Using UPET with PET-OMAD-S, 10 crystals of three elements are screened one at a time for a mean nearest-neighbour distance of 2.6140 Å, within 0.0400 Å.

For guidance, the table gives the already known mean atomic mass of every candidate.

```
candidate  structure  mean atomic mass (u)
AgSn2Pb2        Ccc2                 151.9
In2BP3          Imm2                  55.6
ZrCuPb      P6_3/mmc                 120.7
LuAlSn          Imma                 106.9
YZnAu           I4mm                 117.1
NbV2B6          R-3m                  28.8
CuW2O6         Fm-3m                  58.6
Al4CuAu         I422                  61.4
Li2PdBr4      P4/mmm                  62.8
TiPtSi2       P2_1/m                  74.8
```

Guided by earlier results for crystals of three elements, where a higher mean atomic mass mostly came with a larger mean nearest-neighbour distance, the search picks candidates accordingly.

1. AgSn2Pb2 was calculated first and gives 2.8890 Å.
2. Too high. Moving to a lower mean atomic mass, the next candidate is YZnAu (117.1 u), which gives 2.8945 Å.
3. YZnAu goes against the rule of thumb, showing that mean atomic mass does not fully determine the result. Further candidates follow. Next, LuAlSn, picked for its lower mean atomic mass of 106.9 u because the last value was too high. It returns 2.8891 Å.
4. With the result too high, the search moves to Li2PdBr4, whose mean atomic mass is 62.8 u, a lower value. It yields 2.5955 Å.

Since this crystal fits, the search stops after four runs.